Matching a required shear modulus within a set of crystals of three elements

For 15 crystals of three elements, the shear modulus is calculated with PET-OMAD-S in UPET 0.3.1, candidate by candidate, until one reaches 102 GPa within 5 GPa. Earlier calculations give the volume per atom of each candidate, listed below.

| candidate | volume per atom (Å³) |
|---|---|
| Ti2TaRu3 (P4/mmm) | 14.582 |
| ScTaC2 (Fd-3m) | 11.445 |
| LiInSi (half-Heusler) | 19.920 |
| ZrHfAu4 (C2/m) | 18.063 |
| KAg3Br4 (Pm-3m) | 25.144 |
| MgCd3Ag4 (Im-3m) | 17.985 |
| Zn6TeSe5 (R3) | 23.269 |
| TiNbMo2 (Imm2) | 15.882 |
| Cd3HgTe4 (P-43m) | 34.352 |
| Y3InN4 (I4/mmm) | 13.944 |
| WSnSe4 (Imma) | 25.077 |
| La2Sc3N5 (Immm) | 13.653 |
| Y3MgTl2 (P-3m1) | 25.961 |
| NbCu3Se4 (P-43m) | 21.803 |
| B6AsP5 (Cm) | 11.867 |

Earlier results for crystals of three elements show that those with a larger volume per atom mostly have a lower shear modulus. The search uses this to choose the next candidate.

1. The first run, for LiInSi, yields a shear modulus of 34 GPa.
2. Since the value is below the target, a crystal with a smaller volume per atom is chosen next. This is ScTaC2, at 11.445 Å³, and it gives 167 GPa.
3. A straight line through the last two results puts the target at a volume per atom of about 15.587 Å³. Of the remaining candidates, TiNbMo2 comes nearest, at 15.882 Å³, and gives 58 GPa.
4. Drawing a straight line through the last two results places the target near a volume per atom of 14.091 Å³. Next is Y3InN4 (13.944 Å³), which gives 101 GPa.

At 101 GPa, Y3InN4 meets the target of 102 GPa. In total, four runs were needed.